We look for the strain along [001] under uniaxial stress that brings the transverse strain of CaAgO2 (Cmme) to 0.55 %, with a tolerance of 0.05 %. Each run uses MACE-MPA-0 in MACE. For this task, you pick your runs from -2.4, -1.2, +1.2 and +2.4 % and from nothing else.

At +2.4 %, the first calculation yields -0.54 %. The current value is too low. From physics we know that a crystal that is stretched in one direction usually shrinks across it, so -1.2 % is the sensible next choice. It yields 0.27 %.

A straight line through the last two runs reaches the target at about -2.4 %. The nearest available setting is -2.4 %, which gives 0.55 %. That meets the target within the tolerance. The search ends here, after three runs.